The aim is to find the number of layers that brings the energy above the bulk of P (Cmce) to 0.659 J/m², within 0.004 J/m². This is done by a sequence of calculations with PBE+D3(BJ) in VASP 6.6.1. The settings open to calculation are restricted to 1, 2, 3 and 5 layers.

A value of 0.628 J/m² results from the first run, at 2 layers. The result lies below the target, and one run does not indicate the direction of change. A second run is therefore made at 3 layers, giving 0.647 J/m². The change was in the right sense but insufficient. A run further on, at 5 layers, follows and yields 0.659 J/m². The deviation from the target of 0.659 J/m² is within the tolerance, so the search stops here, after three runs in all.